### Candidates among crystals of space group C2/m with a prescribed formation energy

Sought: a crystal among 10 crystals of space group C2/m whose formation energy is −1.53 eV/atom, within 0.06 eV/atom. The formation energy is obtained with PET-MAD-S 1.6 in UPET, for one candidate at a time.

Earlier calculations provide the mean nearest-neighbour distance of every candidate. The values are shown below.

```
candidate    mean nearest-neighbour distance (Å)
ZrMoN2                                      2.19
Zr4HfNb2N7                                  2.25
Sr2LaTaAs4                                  2.82
Ti5SnN6                                     2.12
MgCd5Te6                                    3.02
Ta6AlSiB4                                   2.32
ZrTiNb2N4                                   2.17
ZrTi4N5                                     2.11
Zr5HfN6                                     2.27
Ac4AsPH4Br2                                 2.73
```

For crystals of space group C2/m, earlier results indicate that the mean nearest-neighbour distance and the formation energy mostly rise together. Candidates were therefore chosen on this basis. The first candidate is Ta6AlSiB4, and its formation energy comes out as −0.55 eV/atom. A crystal with a smaller mean nearest-neighbour distance is required, as the last value is too high. ZrTi4N5, whose mean nearest-neighbour distance is 2.11 Å, yields −1.96 eV/atom. The straight line through the two latest results indicates a mean nearest-neighbour distance of about 2.17 Å. Among those left, ZrTiNb2N4, at 2.17 Å, is nearest. It yields −1.57 eV/atom. The target of −1.53 eV/atom is matched within the tolerance by this crystal, and the search was closed after three runs.